The pressure that gives Si5SnC6 (C2) a chosen change in volume per atom

At which pressure does Si5SnC6 (C2) have a change in volume per atom of -2.47 %, to within 0.30 %? We address this with PET-OMat-S calculations in UPET 0.3.1. The set of possible settings was limited to 5, 10, 15 and 20 GPa.

The starting point is 15 GPa. It gives -6.62 %.

This undershoots the target. To learn which way to move, we try 10 GPa. The result is -4.67 %.

The last two runs suggest, on a straight line, a setting of about 4.4 GPa. The closest available choice is 5 GPa, which gives -2.48 %.

The result falls within the tolerance. In total, the search took three runs.